## The biaxial strain in the (0001) plane at which TaNb2N3 (P-6m2) reaches a target mean nearest-neighbour distance

Using PBEsol in GPAW, we look for the biaxial strain in the (0001) plane at which the mean nearest-neighbour distance of TaNb2N3 (P-6m2) comes to 2.2125 Å, with a tolerance of 0.0010 Å. The calculations are possible at 0, +0.75, +1.5 and +2.25 % and at no other setting.

The search starts at +2.25 %, where the result is 2.2340 Å. So far the result is too high. We know that stretching a crystal usually moves its atoms apart. This points to +1.5 %, which yields 2.2266 Å. From a linear estimate based on the last two runs, we expect the target near +0.07 %. We run at 0 %, the closest available setting, and obtain 2.2124 Å. We reach the target at 0 %, with a result of 2.2124 Å, after three runs.